The aim is to find, among 12 crystals of three elements, one with a longitudinal speed of sound of 4.18 km/s ± 0.10 km/s. Candidates are calculated one by one with SevenNet-0 in SevenNet. For each candidate, the mean atomic mass is known in advance. The values are:

```
candidate	structure	mean atomic mass (u)
NaAgO	P4/mmm	49
HfGeO4	Pc	53
ZnGeAs2	R3m	72
Ni2SeS	P3m1	57
BiSbO4	P2_1/c	66
Zr3GeO8	Pmmm	40
Cd2SnSe3	P-3m1	97
Ti3NbSi8	Amm2	38
HfWN2	P-3m1	98
VSbO4	I-4m2	39
Zr2MoN3	P-3m1	53
NbSb3O10	Cm	44
```

Among crystals of three elements, earlier results link a higher mean atomic mass to a lower longitudinal speed of sound in most cases. We use this to choose.

1. The search begins with NbSb3O10. The calculated longitudinal speed of sound is 5.12 km/s.
2. Too high. Next is HfGeO4, whose mean atomic mass is higher at 53 u. The result is 6.01 km/s.
3. This goes against the rule of thumb: HfGeO4 moved the value away from the target. So the mean atomic mass alone does not decide it. We continue. To bring the value down, a crystal with a higher mean atomic mass is chosen. This is ZnGeAs2 (72 u), which gives 3.59 km/s.
4. A straight line through the last two results puts the target at a mean atomic mass of about 67 u. Of those left, BiSbO4 is nearest, with 66 u. It gives 4.14 km/s.

That is within the tolerance, so this crystal is the one sought. The search took four runs.